**Searching crystals of space group R-3m for a set basal-plane lattice thermal conductivity at 300 K**

Of 13 crystals of space group R-3m, we looked for one with a basal-plane lattice thermal conductivity at 300 K of 22 W/(m K) to within 1 W/(m K), calculating the basal-plane lattice thermal conductivity at 300 K with PET-OMAD-S in UPET for one candidate at a time. From earlier calculations, the candidates had the following values of transverse speed of sound:

| candidate | transverse speed of sound (km/s) |
|---|---|
| LiAlO2 | 5.332 |
| InTlS2 | 1.894 |
| GaAlN2 | 5.227 |
| Ca2AsI | 2.225 |
| YTlTe2 | 1.710 |
| NaTlO2 | 2.213 |
| MgGeN2 | 5.280 |
| NaCoO2 | 4.082 |
| CsBiTe2 | 1.374 |
| RbBiS2 | 2.092 |
| Mg3ZnGe2O8 | 4.384 |
| ScGaN2 | 4.112 |
| CsYSe2 | 2.155 |

For crystals of space group R-3m, a higher transverse speed of sound had mostly come with a higher basal-plane lattice thermal conductivity at 300 K in earlier results, so the search followed that trend.

First, RbBiS2 was calculated and gave 2 W/(m K). To bring the value up, we picked Mg3ZnGe2O8, with a higher transverse speed of sound of 4.384 km/s, and obtained 16 W/(m K). Since the result was too low, we chose MgGeN2, with a higher transverse speed of sound of 5.280 km/s. It gave 22 W/(m K). With this result the crystal was identified, and the search was complete.